## Lattice parameter a of NiCu2Ag (P2_1/m) as a function of share of Cu replaced by Li

Which share of Cu replaced by Li brings the lattice parameter a of NiCu2Ag (P2_1/m) to 4.568 Å? We accept results within 0.001 Å. Each run is done with the unnamed plane-wave code at the PBEsol level. Runs can be done at 0, 6.25, 12.5 and 25 % and nowhere else. Any answer has to come from one of these settings.

Starting point: 12.5 %. This gives 4.552 Å.

This is too low. One run does not show which way to go, so we try 0 % next. It gives 4.544 Å.

Wrong direction. A run at 25 %, on the other side, gives 4.568 Å.

This matches 4.568 Å within the tolerance. No further runs are needed.

The runs above are summed up in the next table. Rows follow the order of the runs.

| share replaced (%) | a (Å) |
|---|---|
| 12.5 | 4.552 |
| 0 | 4.544 |
| 25 | 4.568 |